Search over pressure for the wanted mean nearest-neighbour distance of Mn3CdTe4 (P-3m1)

For Mn3CdTe4 (P-3m1), we are looking for the pressure that gives a mean nearest-neighbour distance of 2.7960 Å within 0.0050 Å. Each run is an optB86b-vdW calculation in VASP. We can carry out the calculations at 0, 1.5, 3, 4.5 and 6 GPa, and at no other settings.

We started at 6 GPa and got 2.7680 Å.

So far the result is too low. Since pressure usually brings the atoms closer together, we moved to 4.5 GPa next, and that gave 2.7952 Å.

With that inside the tolerance, we can stop. The search used two runs altogether.